Using CP2K with PBE+D3(BJ), we calculate the effective electron mass of 10 crystals of three elements one at a time, until one reaches 0.491 mₑ within 0.010 mₑ.

The table below summarizes the band gap of each candidate, taken from earlier calculations.

| candidate | structure | band gap (eV) |
|---|---|---|
| CsSrCl3 | Cmcm | 5.34 |
| HgPbSe2 | P3m1 | 0.50 |
| BaCaH4 | Pmn2_1 | 2.42 |
| Li2ClF | P4/mmm | 6.79 |
| ZnHgCl4 | P-4m2 | 2.20 |
| RbSrCl3 | Cmcm | 5.26 |
| In2PI | R3m | 0.88 |
| Li7AgO4 | P-43m | 2.49 |
| GaAlP2 | R3m | 1.61 |
| GaPO4 | I-4 | 4.56 |

Among crystals of three elements, a larger band gap has mostly gone together with a larger effective electron mass in earlier results. This helps us decide which candidate to try next. Our starting candidate is GaPO4. Its effective electron mass turns out to be 0.562 mₑ. We are above the target, and a crystal with a smaller band gap comes next: BaCaH4, at 2.42 eV. Its result is 1.027 mₑ. This result for BaCaH4 lies further from the target, which the rule of thumb did not predict. So the band gap is only part of the picture, and we carry on. Since the value is too high, the next candidate should have a smaller band gap. We take HgPbSe2, with 0.50 eV, which gives 0.141 mₑ. A linear estimate gives a band gap of about 1.26 eV. Among the remaining candidates, GaAlP2 comes closest at 1.61 eV. It gives 0.321 mₑ. We are below the target, and a crystal with a larger band gap comes next: ZnHgCl4, at 2.20 eV. Its result is 0.488 mₑ. The result lies within the tolerance, which makes this the crystal sought. No further candidates need to be checked.